# Search among crystals that contain sulfur by maximum zone-centre phonon frequency without LO shift

A maximum zone-centre phonon frequency without LO shift of 827.3 cm⁻¹, within 20.0 cm⁻¹, is the target for a search among 12 crystals that contain sulfur. Each candidate is calculated in turn with PBE in VASP.

For each candidate, the mean nearest-neighbour distance has been obtained in earlier calculations. The values are as follows.

| candidate | structure | mean nearest-neighbour distance (Å) |
|---|---|---|
| CaBe2CS | P3m1 | 2.03 |
| CdHgSeS | Pmm2 | 2.62 |
| ZrHfTi2S8 | Cmm2 | 2.40 |
| BaNa2S2 | P-3m1 | 2.91 |
| MgZn2SeS2 | I-4m2 | 2.41 |
| Cd3TeSeS | P3m1 | 2.66 |
| Hg4Te3S | P-4m2 | 2.79 |
| In2S | Pn-3m | 2.85 |
| BeS | NiAs type | 2.31 |
| GaW4S8 | F-43m | 2.35 |
| Zn4TeSeS2 | P3m1 | 2.43 |
| CaZn6CdS8 | P-42m | 2.41 |

For crystals that contain sulfur, earlier results indicate that the maximum zone-centre phonon frequency without LO shift is mostly lower where the mean nearest-neighbour distance is larger. Candidates are chosen accordingly.

For Cd3TeSeS, the first candidate, a maximum zone-centre phonon frequency without LO shift of 251.3 cm⁻¹ is obtained. With the result too low, CaBe2CS is calculated next, as its mean nearest-neighbour distance of 2.03 Å is smaller. The value obtained is 839.7 cm⁻¹. The crystal sought is thereby found, and no further candidates are examined.